This search looks for the thickness of a hydrogen-capped film with (10-10) faces that brings the electron affinity of SiC (wurtzite) to 2.47 eV within 0.02 eV. All runs use PBEsol in VASP. Runs are possible at 8, 10.7, 13.3 and 16 Å only, so the answer has to be one of these settings.

A first run is made at 8 Å and gives 2.16 eV. With the first setting already at the limit of the range and its result too low, every remaining candidate lies on one side. Next in line is 10.7 Å, with a result of 2.36 eV. That step was in the right direction yet too small. Going further, to 13.3 Å, gives 2.48 eV. This is within the tolerance, and the search ends after three runs.